**Search over biaxial strain in the (0001) plane for a target density of SiSe2 (P3_121)**

For SiSe2 (P3_121), the biaxial strain in the (0001) plane is varied until the density comes to 4.24 g/cm³, within 0.01 g/cm³. The calculations use PET-OMat-S+D3(BJ) in UPET. The choice of setting is restricted to -1, -0.5, 0, +0.5 and +1 %.

Starting at -1 % gives 4.27 g/cm³. The current value is too high. Since stretching a crystal usually lowers its density, the next run uses -0.5 %, which gives 4.24 g/cm³. This matches the target within tolerance. Two runs in total.